We want to find the thickness of a film with (11-20) faces at which LiGaSe2 (R3m) has an electron affinity of 3.707 eV, give or take 0.060 eV. To find it, we run PBE in CP2K. The set of possible runs is limited to 4.1, 8.1, 12.2 and 16.2 Å.

We start at 12.2 Å and get 4.623 eV. That's over the target, and a single run doesn't show the direction. So we try 8.1 Å, and that gives 4.393 eV.

The last step helped but didn't get us there, so we push on to 4.1 Å, which gives 3.676 eV. That meets the target of 3.707 eV within the tolerance. The search took three runs in total.